Our task is to find, among 11 films that contain titanium, a crystal with a density of states near the Fermi level of 0.823 states/eV per atom, within 0.020 states/eV per atom. Each candidate is calculated in turn with PW91, using SIESTA. Earlier calculations provide the mean nearest-neighbour distance for each of the candidates, and we collect these values in the table that follows.

| candidate | crystal structure | film | mean nearest-neighbour distance (Å) |
|---|---|---|---|
| Ti2CN(110) | P4/mmm | 4.2 Å | 2.0818 |
| Ti2TaSi2Ge(010) | – | 8 Å, Ta at the surface | 2.5218 |
| Ti2Si2GeC(010) | – | 8 Å, C at the surface | 2.3534 |
| Ti4PdSi(11-20) | P-6m2 | 9.0 Å | 2.5569 |
| HfTiN(100) | Pmn2_1 | 7.9 Å | 2.0692 |
| TiW4(001) | C2/m | 8.2 Å | 2.6145 |
| TiSiGe(010) | – | 8 Å, Ge at the surface | 2.5321 |
| Ti2Si2GeSn(010) | – | 8 Å, Sn at the surface | 2.5621 |
| TiGaN2(001) | – | 8 Å, Ti at the surface | 2.1124 |
| TiCu(100) | P4/nmm | 10.9 Å | 2.5726 |
| TiPdSi2(100) | Pmn2_1 | 7.8 Å | 2.5099 |

Within films that contain titanium, earlier results show that a higher density of states near the Fermi level is mostly found together with a larger mean nearest-neighbour distance, and we let this guide the choice.

The first candidate is Ti2TaSi2Ge(010), and the calculation gives a density of states near the Fermi level of 0.727 states/eV per atom. As the last result is too low, we pick TiCu(100), whose mean nearest-neighbour distance of 2.5726 Å is larger, and find 0.840 states/eV per atom. The result lies close enough to the target of 0.823 states/eV per atom, and this crystal is therefore the one sought.